# The band gap of crystals of space group R3m that contain nitrogen: finding a match to a target

Which of 15 crystals of space group R3m that contain nitrogen has a band gap of 0.890 eV, within 0.080 eV? The band gap is calculated with HSE06 in the unnamed plane-wave code, one candidate at a time. Before these calculations, all structures had been relaxed with PBE. Known values of mean atomic mass for the candidates:

```json
[
  {"candidate": "MgSnN2", "mean atomic mass (u)": 42.8},
  {"candidate": "K2HN", "mean atomic mass (u)": 23.3},
  {"candidate": "Ga2In3N5", "mean atomic mass (u)": 55.4},
  {"candidate": "In4P3N", "mean atomic mass (u)": 70.8},
  {"candidate": "Ag2HN", "mean atomic mass (u)": 57.7},
  {"candidate": "Si2GeN4", "mean atomic mass (u)": 26.4},
  {"candidate": "GeSn2N4", "mean atomic mass (u)": 52.3},
  {"candidate": "Nb4WCN4", "mean atomic mass (u)": 62.4},
  {"candidate": "Nb4CrCN4", "mean atomic mass (u)": 49.2},
  {"candidate": "Al2Ga3AsN4", "mean atomic mass (u)": 39.4},
  {"candidate": "Mg4SiSn3N8", "mean atomic mass (u)": 37.1},
  {"candidate": "In3B2N5", "mean atomic mass (u)": 43.6},
  {"candidate": "Ge2SnN4", "mean atomic mass (u)": 45.7},
  {"candidate": "Nb4MoCN4", "mean atomic mass (u)": 53.6},
  {"candidate": "KAgHN", "mean atomic mass (u)": 40.5}
]
```

Earlier results for crystals of space group R3m that contain nitrogen show that those with a higher mean atomic mass mostly have lower values of band gap. This guides the choice. For GeSn2N4, the first candidate, the band gap is 1.145 eV. This is more than the target, which points toward a higher mean atomic mass. Ga2In3N5, with 55.4 u, gives 0.896 eV. This is the crystal that was looked for, and the search ends.